Take 12 films with (11-20) faces. We look for an electron affinity of 3.39 eV, with a tolerance of 0.05 eV. We calculate one crystal after another with PBE0@PBE in GPAW. The atoms were not relaxed in these runs. That step had been done before, with PBEsol.

Here is the band gap of each candidate. We know these from earlier calculations.

```
candidate	crystal structure	film	band gap (eV)
AlInAs2(11-20)	R3m	10.4 Å	2.0
RbKCl2(11-20)	R-3m	4.5 Å	6.5
Ga2AsP(11-20)	P3m1	7.8 Å	2.9
ZnCdSeS(11-20)	P3m1	4.0 Å	4.3
LiNbO3(11-20)	R3c	10.3 Å	5.8
InAlN2(11-20)	P3m1	9.9 Å	2.8
Ga5In3As2N10(11-20)	–	8 Å, As at the surface	2.8
MgGeO3(11-20)	R-3	9.9 Å	5.1
MgGeSe3(11-20)	R3c	6.6 Å	2.9
Cd2SeS(11-20)	P3m1	8.4 Å	3.3
MgZnO2(11-20)	P3m1	6.5 Å	4.8
Al2GaAs3(11-20)	P3m1	6.0 Å	1.5
```

We can lean on earlier results for films with (11-20) faces. In those, the electron affinity is mostly smaller where the band gap is larger. So we pick candidates with that in mind.

First up is MgZnO2(11-20), which gives 2.89 eV. We fell short. So we pick ZnCdSeS(11-20), which has a smaller band gap of 4.3 eV. The result is 2.93 eV. Too low. We move to Cd2SeS(11-20), whose band gap is smaller at 3.3 eV. That gives 3.67 eV. Start with the rule that guided the search. Combined with our results, it says the band gap should lie between 3.3 eV and 4.3 eV. Then compare that with the candidates still untried. There is no overlap. The nearest we came was 3.67 eV, for Cd2SeS(11-20). So we stop here without finding the crystal we wanted.